SrCd3F8 (Pm-3m): determination of the pressure that yields a target minimum direct gap

This section describes a search for the pressure that brings the minimum direct gap of SrCd3F8 (Pm-3m) to 3.71 eV, with a tolerance of 0.01 eV. All runs use PBEsol in VASP. Only the settings 0, 2, 4, 6 and 8 GPa are available for runs.

At 0 GPa, a value of 3.45 eV is obtained in the first run. Because the first run was placed at the end of the available range and its value was too low, the search is restricted to the settings on one side. The next run uses 4 GPa, and 3.59 eV is obtained. A straight line through the last two runs reaches the target at about 7.4 GPa. The nearest available setting, 8 GPa, is used next and gives 3.71 eV. This result is accepted as within the tolerance, and the search is concluded.